Which of the crystals of space group C2/m that contain tin has the desired maximum zone-centre phonon frequency without LO shift?

One at a time, 11 crystals of space group C2/m that contain tin are examined with PBEsol in VASP to find a crystal whose maximum zone-centre phonon frequency without LO shift comes to 133.13 cm⁻¹, within 9.00 cm⁻¹. The table below gives the known mean atomic mass of every candidate.

| candidate | mean atomic mass (u) |
|---|---|
| Hg3Sn | 180.12 |
| HgSn2C3N6 | 46.51 |
| Sr2HfSnO6 | 56.84 |
| SiGe2SnO8 | 35.00 |
| Si3SnO8 | 27.58 |
| Zn2GeSn2O8 | 43.75 |
| CdSnO3 | 55.82 |
| HfTiSn2O8 | 49.31 |
| Sr4SnPbO8 | 57.46 |
| Si2GeSnO8 | 31.29 |
| CdCu2SnO4 | 52.78 |

Among crystals of space group C2/m that contain tin, previous calculations indicate that a higher mean atomic mass usually goes with a lower maximum zone-centre phonon frequency without LO shift. This trend informs which candidate to examine next.

1. The first candidate is Si2GeSnO8, whose maximum zone-centre phonon frequency without LO shift comes out as 846.00 cm⁻¹.
2. With the value above the target, Sr2HfSnO6 is chosen for its higher mean atomic mass of 56.84 u. Its result is 785.46 cm⁻¹.
3. Since the value is too high, the next candidate should have a higher mean atomic mass. Sr4SnPbO8, with 57.46 u, gives 676.00 cm⁻¹.
4. The last result lies above the target, which points to a crystal with a higher mean atomic mass. Hg3Sn, at 180.12 u, produces 135.78 cm⁻¹.

This crystal fulfils the requirement, and no further candidates need to be examined.